The question was which pressure gave In4Se2SI (Cm) a mean nearest-neighbour distance of 2.817 Å, within 0.001 Å. It was answered with calculations using rev-vdW-DF2 in VASP. Only the settings 0, 1, 2 and 4 GPa were available for the runs.

The first run, at 0 GPa, gave 2.822 Å. At this point the result was too high. It is known that pressure usually brings the atoms closer together. The search therefore moved to 1 GPa, which gave 2.820 Å. A straight line through the last two runs reached the target at about 2.5 GPa. The nearest setting available was 2 GPa, which gave 2.817 Å. The tolerance was met at this point, and the search ended.